Sought: the biaxial strain in the (100) plane that brings the density of AlBN2 (Cm) to 3.01 g/cm³, within 0.01 g/cm³. Each run uses PBEsol in VASP. Runs are restricted to -1.6, -0.8, 0, +0.8 and +1.6 %, and the search is confined to these settings.

Starting at 0 %, the result is 3.04 g/cm³. It is known that stretching a crystal usually lowers its density. Because the current value is too high, the next run used +0.8 % and obtained 3.01 g/cm³. Since the result is within the tolerance, the search ends.